For CsGeBr2Cl (Cm), the thickness of a film with (010) faces was sought at which the mean nearest-neighbour distance equals 2.7005 Å, within 0.0020 Å. The answer was obtained from PBE calculations in GPAW. No runs can be made at settings other than 4, 8, 12 and 16 Å.

The first run, at 12 Å, gave 2.7225 Å.

Too high a value was obtained, and one run does not show which way to go. A second run at 8 Å gave 2.7007 Å.

The tolerance is met by this value, so the search was concluded.